Biaxial strain in the (001) plane as a means of setting the density of Mo2N (I4_1/amd)

The question addressed here is what biaxial strain in the (001) plane gives Mo2N (I4_1/amd) a density of 9.612 g/cm³, allowing a deviation of 0.008 g/cm³. It is answered by calculations with PET-OMat-S in UPET. Runs can be carried out at -1.5, -1, -0.5 and 0 % and at no other settings.

At 0 %, the initial calculation yields 9.455 g/cm³.

So far the value is too low. It is known that stretching a crystal usually lowers its density. The search therefore continues with -0.5 %, and the result is 9.506 g/cm³.

From a linear estimate based on the last two runs, about -1.54 % is expected to give the target. The calculation is therefore run at -1.5 % and returns 9.610 g/cm³.

As this lies within the tolerance around the target value, 9.612 g/cm³, the search stops here after three runs.

The table below lists each run described above, in the sequence in which it was performed.

```
strain (%)  density (g/cm³)
0                     9.455
-0.5                  9.506
-1.5                  9.610
```